For SiGe (Pmma), the question is which biaxial strain in the (100) plane gives a maximum zone-centre phonon frequency without LO shift of 493.40 cm⁻¹ within 0.80 cm⁻¹. Each run is a PET-OMAD-S calculation in UPET 0.3.1. The answer is limited to the computed settings, which are -3, -2, -1 and 0 %.

First run: 0 %, giving 476.77 cm⁻¹. A value below the target at the end of the range leaves only one direction open. The run with -1 % comes next and gives 482.72 cm⁻¹. By linear estimate from the last two runs, the target lies near -2.8 %. The run at -3 %, the closest setting available, gives 493.14 cm⁻¹. The result lies within the tolerance, and the search stops here.